**Which of the films with (110) faces that contain selenium reaches the wanted ionisation energy?**

This page follows a search among 13 films with (110) faces that contain selenium for an ionisation energy of 4.56 eV, within 0.07 eV. Each candidate gets its own PBEsol calculation in GPAW. We start from the mean nearest-neighbour distance of each candidate, which earlier calculations provide. These values appear in the table below.

```
candidate,crystal structure,film,mean nearest-neighbour distance (Å)
GeSe2(110),I-42d,8.2 Å,2.2980
ZnCu2GeSe2S2(110),Pmn2_1,10.0 Å,2.2670
MgZnSe2(110),I-42d,4.1 Å,2.4004
MgSe(110),zinc blende,12.6 Å,2.5326
Sn4Pb2Te3Se3(110),P2/m,11.3 Å,2.8699
LiAsSe2(110),C2/m,10.9 Å,2.4626
GaCuSe2(110),I-42d,4.0 Å,2.3491
SnSe(110),rock salt,8.4 Å,2.7616
HgSe(110),–,"9 Å, Se at the surface",2.5969
GaInTl2Se4(110),P2/m,10.2 Å,2.7181
Rb2Se3(110),Cmc2_1,6.2 Å,2.7670
TlCuSe2(110),I-42d,8.3 Å,2.4148
GeSnTeSe(110),P4mm,8.9 Å,2.7070
```

We choose candidates using a trend from earlier results for films with (110) faces that contain selenium: where the mean nearest-neighbour distance is larger, the ionisation energy is mostly lower.

1. The first candidate is ZnCu2GeSe2S2(110), and its ionisation energy comes out as 4.98 eV.
2. This is too high, so we move to a crystal with a larger mean nearest-neighbour distance: MgZnSe2(110), with 2.4004 Å. It gives 6.13 eV.
3. For MgZnSe2(110), the value goes the wrong way, which shows that the mean nearest-neighbour distance is not all that counts. Since the value is too high, we try Sn4Pb2Te3Se3(110), which has a larger mean nearest-neighbour distance (2.8699 Å). It gives 4.54 eV.

This is the crystal we look for, and no further candidates are needed.